# Finding the share of Co replaced by Rh that gives Co2Ru (CdI2 type) a chosen density

The goal is to find the share of Co replaced by Rh that gives Co2Ru (CdI2 type) a density of 10.24 g/cm³, within 0.10 g/cm³. Calculations with PET-OMat-S in UPET 0.3.1 are used for this. Runs are possible only at the following settings: 0, 25, 50, 75 and 100 %.

The search begins at 50 %. Here the result is 11.19 g/cm³. The result is above the target. With only one run, the direction is not yet known. A second run at 0 % gives 10.03 g/cm³. The target lies between the results at 0 % and 50 %. So the next run is at 25 %, between them. It gives 10.62 g/cm³. The settings 0 % and 25 % are neighbours. The target of 10.24 g/cm³ lies between their results. Neither result is within the tolerance. The closest one is 0 %, with 10.03 g/cm³. A straight line between the two results reaches the target at about 9 %.